We want the mean nearest-neighbour distance of Fe2WMoO8 (P2) to come to 1.902 Å, within 0.001 Å, and ask which biaxial strain in the (010) plane achieves this. The answer comes from PBE calculations in VASP 6.6.1. The choice is restricted to -1.6, -0.8, 0, +0.8 and +1.6 %, since these are the only settings at which a run can be made.

We begin at 0 % and obtain 1.899 Å.

So far the value is too low. Physics gives a clear hint here: stretching a crystal usually moves its atoms apart. Following that hint, we move to +1.6 % and obtain 1.905 Å.

A straight line through the last two runs reaches the target at about +0.80 %. The nearest setting available is +0.8 %, which gives 1.902 Å.

This meets the tolerance, and no further runs are needed.